**Search among crystals that contain aluminium for a specified bulk modulus**

The aim was to find which of 14 crystals that contain aluminium has a bulk modulus of 150.57 GPa to within 6.00 GPa. Candidates were calculated one after another with VASP 6.6.1 at the PBEsol level. For each candidate, the formation energy obtained in earlier calculations is summarized in the table below.

```
candidate	structure	formation energy (eV/atom)
YScAlInN4	P2/m	-1.19
Al4As2PN	R3m	-0.44
AlHgSbSe	R3m	-0.24
ZnAlGaSe4	I-4	-0.70
Al3NiPtIr	P4mm	-0.85
Mg2AlGa3O8	R-3m	-2.45
TiAlCoCu	P4mm	-0.37
Al4SbAs3	Pmm2	-0.34
AlCuO2	P6_3/mmc	-2.16
Hf2Al3Rh	R-3m	-0.68
GaAlN2	P-4m2	-1.06
Al4SbAsP2	Pmm2	-0.38
Al5As4P	Imm2	-0.46
AlIn3Sb2P2	Cmm2	-0.13
```

Candidates were selected with the help of earlier results for crystals that contain aluminium, which show that a higher formation energy mostly coincides with a lower bulk modulus.

The search was started with YScAlInN4, giving 197.62 GPa. Since the value exceeded the target, Hf2Al3Rh, with a higher formation energy of -0.68 eV/atom, was calculated next, yielding 151.77 GPa. Since this result lies within the tolerance, the search was concluded with this crystal.